We look for a lattice parameter a of 3.743 Å, within 0.050 Å, among 13 crystals of the NiAs type. Each candidate is calculated separately. The method is MACE-MPA-0, the program MACE. We start from the mean atomic mass, which is known for all candidates:

\begin{tabular}{lr}
\hline
candidate & mean atomic mass (u) \\
\hline
PtSn & 157 \\
AuSn & 158 \\
FeSb & 89 \\
IrSn & 155 \\
PtPb & 201 \\
VS & 42 \\
VP & 41 \\
AlAs & 51 \\
LaP & 85 \\
MnPd & 81 \\
SiGe & 50 \\
ZrSe & 85 \\
PtGe & 134 \\
\hline
\end{tabular}

We choose the next candidate with a rule from earlier results. For crystals of the NiAs type, the lattice parameter a is mostly larger when the mean atomic mass is higher. First we calculate AuSn. Its lattice parameter a is 4.418 Å. Too high. We need a lower mean atomic mass, so we take LaP (85 u). It gives 4.213 Å. The value is above the target. Next comes VS, whose mean atomic mass is lower at 42 u. The result is 3.198 Å. The straight line through the last two results reaches the target at a mean atomic mass of about 65 u, and AlAs (51 u) is closest among those left. It gives 3.729 Å. That is close enough. AlAs gives 3.729 Å, which matches the target of 3.743 Å.